### Finding the pressure at which WMoO6 (P4/mmm) reached the volume per atom we wanted

What we set out to find was the pressure that brought the volume per atom of WMoO6 (P4/mmm) to 13.84 Å³ within 0.03 Å³, using PBE calculations in VASP. Only the settings 0, 3, 6 and 9 GPa are admissible for the calculations.

We opened with a run at 0 GPa. It returned 14.01 Å³. At this point the value was too high. We knew that pressure lowers the volume per atom, so we moved to 6 GPa, which gave 13.65 Å³. From the last two runs, a linear estimate gave about 2.8 GPa. We could not run exactly there, so we took 3 GPa and got 13.83 Å³. With 13.83 Å³ at 3 GPa, the target was met. That took three runs in total.